Among 11 crystals of space group P3m1, one with a basal-plane lattice thermal conductivity at 300 K of 20.45 W/(m K), within 2.00 W/(m K), is sought. Candidates are calculated one at a time with PET-OMat-S in UPET 0.3.1.

Each candidate's mean atomic mass, known beforehand, is given below.

```
candidate    mean atomic mass (u)
Al2SbP                       51.7
MgZnO2                       30.4
Al3Ga2InAs6                  65.4
Mg2ZnCdSe4                   67.8
ZnCd5S6                      68.3
AlGa2Sb2P                    73.5
AlGaInSb3                    96.1
Al4AsP3                      34.5
GaInBP3                      48.0
Cd3Te2S                     104.1
GaIn3N4                      58.8
```

Earlier results for crystals of space group P3m1 show that those with a higher mean atomic mass mostly have a lower basal-plane lattice thermal conductivity at 300 K. The choice of candidate follows this rule.

The first candidate is GaIn3N4, with a basal-plane lattice thermal conductivity at 300 K of 52.23 W/(m K). Too high. Moving to a higher mean atomic mass, the next candidate is AlGaInSb3 (96.1 u), which gives 10.88 W/(m K). This result is too low, so a crystal with a lower mean atomic mass is taken next: AlGa2Sb2P, with a mean atomic mass of 73.5 u. It gives 16.60 W/(m K). Since the result is too low, ZnCd5S6 is taken next, with its lower mean atomic mass of 68.3 u. It gives 7.47 W/(m K). Contrary to the rule of thumb, ZnCd5S6 lies further from the target, which shows that the mean atomic mass does not decide alone. The search continues. Since the result is too low, Al3Ga2InAs6 is taken next, with its lower mean atomic mass of 65.4 u. It gives 21.14 W/(m K). This crystal matches the target, and the search ends here.